In this exercise, the share of Tl replaced by Ga is varied until the lattice parameter c of LaMgTl (P-62m) equals 4.6587 Å within 0.0100 Å. The values are calculated with PBE using the unnamed code. Only the settings 0, 33.3, 66.7 and 100 % may be used for runs. Intermediate values are not accessible.

The first run, at 66.7 %, gives 4.6968 Å.

Because the value is too high and its dependence on the setting is not yet known, a second run follows at 100 %. It gives 4.6363 Å. The search ends without a suitable setting. The results for 66.7 % and 100 %, which are adjacent settings, lie on either side of 4.6587 Å, yet neither is within the tolerance. Of the two, 100 % comes closest, giving 4.6363 Å. Interpolating linearly between them, one would reach the target at about 88 %.